# Finding the shear strain between [1-100] and [11-20] at which LaAlO3 (R-3c) reaches a target minimum direct gap

We determine at what shear strain between [1-100] and [11-20] the minimum direct gap of LaAlO3 (R-3c) comes to 6.29 eV within a tolerance of 0.02 eV. The calculations are carried out with r2SCAN0 in VASP. As a preliminary step, the crystal structures had been relaxed with HSE06, and these structures were then used unchanged. The setup permits computations at 0, +1.2, +2.4 and +3.6 %, and no further settings are included in the series.

A first calculation at +2.4 % gives a value of 6.33 eV. The first value is above the target, and to learn which direction to take, we perform a second run at +3.6 %, where the result is 6.29 eV. With this value inside the tolerance, the search is complete after two runs.